Setting the minimum direct gap of PtSnS4 (P-3m1) by means of biaxial strain in the (0001) plane

Runs with LDA in PySCF are used to find the biaxial strain in the (0001) plane at which PtSnS4 (P-3m1) reaches a minimum direct gap of 1.06 eV. A deviation of up to 0.01 eV is accepted. Atomic positions and cells were relaxed beforehand with PBE+D3(BJ). Calculations are available only at 0, +0.75, +1.5 and +2.25 %.

The search starts at 0 %. The result is 1.22 eV. A value that is too high came from the first run. That run used a setting at the end of the range. The remaining candidates all lie on one side. +1.5 % comes next. The result is 1.06 eV. The target of 1.06 eV is reached within the tolerance. The search ends after two runs.